## Target Fermi velocity of MgAu (CsCl type): scan over pressure

This search looked for the pressure at which MgAu (CsCl type) had a Fermi velocity of 13.237 ×10⁵ m/s, within 0.009 ×10⁵ m/s. All runs used PBEsol in VASP. The available settings were 0, 4, 8 and 12 GPa, and no runs were made at other values.

Starting at 4 GPa, the calculation returned 13.117 ×10⁵ m/s.

The value was below the target. Since a single run gave no direction, we tried 12 GPa next, which gave 13.237 ×10⁵ m/s.

The value fell within the tolerance around the target of 13.237 ×10⁵ m/s, which ended the search.